The task is to find the pressure that brings the lattice parameter c of HfSeS (C2/m) to 6.159 Å within 0.008 Å. To this end, calculations were performed with PBE+D3(BJ) in VASP 6.6.1. The runs are restricted to 0, 1.5, 3, 4.5 and 6 GPa, and no other settings are available.

The initial run was made at 0 GPa and produced 6.321 Å. It is established that pressure usually shortens the lattice parameters. Given that the value so far is too high, the next setting to examine is 1.5 GPa, and its result is 6.274 Å. A linear estimate from the last two results places the target at about 5.2 GPa. The run was made at 4.5 GPa, the closest setting available, and yielded 6.192 Å. On a straight-line estimate through the last two results, the target lies at about 5.7 GPa. The next run was therefore made at 6 GPa, the nearest possible setting, and gave 6.155 Å. The tolerance is met, and the search is accordingly closed.